At which thickness of a film with (10-10) faces does V2AlC (P6_3/mmc) have a work function of 4.28 eV, within 0.02 eV? This is determined with PBE calculations in GPAW 26.7.0. Only the following settings are available for runs: 5, 7.6, 10.1 and 12.6 Å.

The search begins at 10.1 Å, with a result of 3.87 eV. Below target, direction unknown. Next run at 7.6 Å: 4.01 eV. Continuing in the same direction to 5 Å gives 4.27 eV. The target is met within the tolerance, which ends the search.

For reference, the runs described above are tabulated below in chronological order.

```
thickness (Å),work function (eV)
10.1,3.87
7.6,4.01
5,4.27
```